Which of 13 crystals that contain sulfur has a density of 4.460 g/cm³, within 0.100 g/cm³? The density is calculated with PBEsol in SIESTA 5.4.2 for one candidate at a time.

The candidates and their known mean atomic masses are as follows.

| candidate | structure | mean atomic mass (u) |
|---|---|---|
| Cd5Te4S | R3m | 110.5 |
| Mg6ZnS7 | R-3m | 31.1 |
| Ge2Sb2S5 | Cm | 61.0 |
| GaCu2BS4 | I-42m | 42.0 |
| Zr2HfGeS8 | C222 | 57.5 |
| VCu3S4 | P-43m | 46.2 |
| Cd8Te4Se3S | P3m1 | 104.9 |
| TaSF2 | P4/mmm | 62.8 |
| Hg4Te2SeS | Aem2 | 146.1 |
| TiS2 | P4_2/mnm | 37.3 |
| ScInS3 | Cm | 51.2 |
| MgZnCdS3 | P3m1 | 49.7 |
| InS | NiAs type | 73.4 |

For crystals that contain sulfur, previous results indicate that the density is mostly higher where the mean atomic mass is higher. The search uses this to select candidates. First, TaSF2 is calculated. Its density comes out as 5.472 g/cm³. The value exceeds the target, so the search moves to a lower mean atomic mass, taking GaCu2BS4 (42.0 u). Its result is 4.321 g/cm³. By a linear estimate, a mean atomic mass of about 44.5 u should meet the target. Among the remaining crystals, VCu3S4 lies nearest with 46.2 u. Its result is 4.030 g/cm³. With VCu3S4, the value moved away from the target instead of toward it. Evidently the mean atomic mass is not the only factor, and the search goes on. To raise the value, a crystal with a higher mean atomic mass is needed. Ge2Sb2S5, with 61.0 u, gives 4.436 g/cm³. It is thus the crystal that was looked for.